The aim is a volume per atom of 13.947 Å³ for MgCdSn2O4 (Pm), with a tolerance of 0.100 Å³. The required pressure is located by a series of MACE-MPA-0+D3(BJ) calculations in MACE. The settings considered here are restricted to 0, 4, 8 and 12 GPa.

The first run, at 0 GPa, yields 16.255 Å³. It is known that pressure lowers the volume per atom. With the current value too high, the calculation was therefore repeated at 8 GPa, which yielded 14.564 Å³. From a straight line through the two most recent results, the target is expected at about 10.9 GPa. The run is made at 12 GPa, the nearest available setting, and gives 13.986 Å³. The result is therefore sufficiently close to the target of 13.947 Å³, and no further runs were needed.

For reference, the runs discussed above are collected in the table below in the sequence in which they were carried out.

| pressure (GPa) | volume per atom (Å³) |
|---|---|
| 0 | 16.255 |
| 8 | 14.564 |
| 12 | 13.986 |